This section describes how I searched 16 crystals of space group P2/m for a volume per atom of 10.8 Å³ (within 0.6 Å³), computing the volume per atom for each candidate in turn with vdW-DF-cx in SIESTA 5.4.2. The mean atomic mass of each candidate is already known and is listed in the following table.

| candidate | mean atomic mass (u) |
|---|---|
| Cd8SeS7 | 75.2 |
| PtMoS4 | 69.9 |
| ZrTiSn2S8 | 52.7 |
| Ti3WO8 | 38.0 |
| PtSnS4 | 73.7 |
| TaPtSe4 | 115.3 |
| ZrPtSe4 | 100.4 |
| TiPtTe2S2 | 93.7 |
| VMoC | 53.0 |
| HfTeSe | 128.4 |
| ZrTiSn2Se8 | 84.0 |
| ZrTaTe2S2 | 98.6 |
| Pb8SeS7 | 122.6 |
| BiSbTe3 | 142.7 |
| NbPtSe4 | 100.6 |
| GeSnSe4 | 84.5 |

I picked the next candidate using a trend seen in earlier results for crystals of space group P2/m, where those with a higher mean atomic mass mostly also have a larger volume per atom.

1. The first candidate is TiPtTe2S2, whose volume per atom comes out as 22.1 Å³.
2. Since the result exceeds the target, the next candidate has a lower mean atomic mass. I took ZrTiSn2S8 (52.7 u) and obtained 21.8 Å³.
3. The value is above the target. Moving to a lower mean atomic mass, I calculated Ti3WO8, whose mean atomic mass is 38.0 u, and found 10.7 Å³.

That is within the tolerance of the target, and I stopped the search at this crystal.